Let's find a crystal among 9 crystals that contain aluminium whose longitudinal speed of sound is 7.36 km/s, within 0.10 km/s. We run UPET with PET-OMAD-S on one candidate at a time. The table below lists the volume per atom for each candidate, taken from earlier calculations.

```json
[
  {"candidate": "Al2NiCu", "structure": "P4/mmm", "volume per atom (Å³)": 12.3},
  {"candidate": "ZrAl", "structure": "P4/mmm", "volume per atom (Å³)": 18.8},
  {"candidate": "TaVAl2O8", "structure": "P2", "volume per atom (Å³)": 9.6},
  {"candidate": "Al2Ga3InN6", "structure": "P-4m2", "volume per atom (Å³)": 11.7},
  {"candidate": "Al4SbAs2P", "structure": "Pm", "volume per atom (Å³)": 23.6},
  {"candidate": "Zr3Hf3Al6C10", "structure": "P3m1", "volume per atom (Å³)": 11.9},
  {"candidate": "KLaAl2As2", "structure": "Pm", "volume per atom (Å³)": 30.5},
  {"candidate": "Al5GaAs2N4", "structure": "P3m1", "volume per atom (Å³)": 14.0},
  {"candidate": "AlIn2As2N", "structure": "I-4m2", "volume per atom (Å³)": 21.7}
]
```

Earlier results for crystals that contain aluminium show that those with a larger volume per atom mostly have a lower longitudinal speed of sound, and we use this to guide the choice.

Our first choice is Al2NiCu, and we get 5.81 km/s. With the value below the target, TaVAl2O8 is tried next for its smaller volume per atom of 9.6 Å³. The result is 7.43 km/s. This is the one, so we stop the search here.